Which of 9 crystals that contain titanium has a formation energy of −1.209 eV/atom, within 0.040 eV/atom? The formation energy is calculated for one candidate at a time, with PBEsol in VASP 6.6.1. Earlier calculations give the volume per atom for every candidate, as shown in the table.

```
candidate   structure  volume per atom (Å³)
TiZnCu2Se4      I-42m                  21.5
CaTi2PbO6        Amm2                  11.9
Ti3Ta2CN4          Cm                  10.2
TiNbPC            R3m                  12.9
Hf3TiC4        P4/mmm                  11.7
Zr2TiVSi4        Pmm2                  15.9
HfTiSiC        Pmn2_1                  13.5
TiAl3Co3W        R-3m                  12.9
Ti3AlGe         Pm-3m                  19.8
```

Among crystals that contain titanium, a larger volume per atom mostly goes with a higher formation energy, according to earlier results. The search uses this to choose the next candidate. Calculating HfTiSiC first gives a formation energy of −0.561 eV/atom. Too high. A smaller volume per atom should help, so Ti3Ta2CN4 (10.2 Å³) comes next and yields −1.226 eV/atom. This crystal is the one that was looked for, and the search ends here.